**Setting the density of InBPN (P3m1) by pressure**

At what pressure does the density of InBPN (P3m1) reach 5.19 g/cm³, within 0.02 g/cm³? Calculations with PET-OMat-S in UPET answer this. The available settings are 0, 4, 8 and 12 GPa. No others can be computed.

At 0 GPa, the result is 5.02 g/cm³.

The result is too low, and pressure raises the density. So 8 GPa is the next setting. It yields 5.32 g/cm³.

A straight line through the last two results points to 4.5 GPa. The nearest setting we can use is 4 GPa. It gives 5.18 g/cm³.

Close enough to the target of 5.19 g/cm³. The search ends after three runs.